### Finding the biaxial strain in the (001) plane that gives FeS2 (Pnnm) a chosen maximum zone-centre phonon frequency without LO shift

The goal is the biaxial strain in the (001) plane at which FeS2 (Pnnm) has a maximum zone-centre phonon frequency without LO shift of 428 cm⁻¹, to within 3 cm⁻¹. Each run uses PBE in VASP. Calculations can be done for -2, -1, 0, +1 and +2 % and for no other setting.

The first setting tried is 0 %. It yields 454 cm⁻¹. The value is too high. One run cannot tell the direction. We try +1 % next and get 441 cm⁻¹. A linear estimate from the last two points gives about +2.0 %. We run the closest available setting, +2 %, and get 429 cm⁻¹. This is within the tolerance. The search ends.